Our task is to find, among 11 crystals of space group Cmmm, a crystal whose density equals 11.2 g/cm³ within 0.3 g/cm³. Calculations with PET-OMat-S in UPET are carried out for one candidate at a time. The table below gives the mean atomic mass of every candidate, which is known beforehand.

```
candidate	mean atomic mass (u)
LiLa4AuO8	63.40
Ti6CoNi2W3	84.59
Ti3MoN4	36.95
Ag3Au	130.15
CrW	117.92
CuPt3	162.20
Ta2AlCo4Ag	91.56
TiNi2PdSi8	41.36
LiZr2InNi	72.58
NbAlSe2O2	51.64
ZrGa2	76.89
```

Earlier results for crystals of space group Cmmm show that those with a higher mean atomic mass mostly have a higher density as well. This guides the choice of the next candidate.

Starting with LiLa4AuO8, we obtain 7.0 g/cm³.

This is too low, so a crystal with a higher mean atomic mass is taken next: Ta2AlCo4Ag, with a mean atomic mass of 91.56 u. It gives 11.3 g/cm³.

This meets the requirement, and the search is complete after two runs.